The search concerned 13 films that contain mercury. An electron affinity of 4.16 eV, with a tolerance of 0.04 eV, was to be found, and the candidates were calculated one at a time at the PBEsol level with GPAW. All structures had been relaxed previously, using r2SCAN. The table below gives the band gap of each candidate, as obtained in earlier calculations.

```
candidate,crystal structure,film,band gap (eV)
ZnHgS2(10-10),P6_3mc,3.4 Å,1.415
HgPbS2(11-20),R3m,4.1 Å,1.791
ZnHgSeS(11-20),R3m,6.0 Å,1.414
Hg2SeS(11-20),P3m1,10.6 Å,0.575
HgSe(10-10),P3_121,6.2 Å,1.067
ZnHgTeSe(11-20),P3m1,6.5 Å,1.386
HgGeS(11-20),P3m1,8.9 Å,0.610
HgP4(010),P2_1/c,7.8 Å,0.426
MgCdHgTe3(010),Imm2,4.6 Å,1.790
Hg3TeS2(11-20),P3m1,8.8 Å,0.772
Hg2TeS(11-20),R3m,4.4 Å,1.405
HgCdTe2(11-20),R3m,9.4 Å,0.964
ZnHg2Te3(010),Imm2,20.6 Å,0.371
```

For films that contain mercury, it was found earlier that the electron affinity is mostly smaller where the band gap is larger. This trend is used in selecting candidates.

A first calculation for Hg2TeS(11-20) gave 3.84 eV. The value falls short of the target. Accordingly, HgSe(10-10), whose band gap is smaller at 1.067 eV, was calculated next and yielded 4.50 eV. Drawing a straight line through the previous two results pointed to a band gap of about 1.241 eV. Among those left, ZnHgTeSe(11-20) (1.386 eV) was closest. Its result was 4.14 eV. This crystal meets the tolerance and is recorded as the result of the search, which required three runs.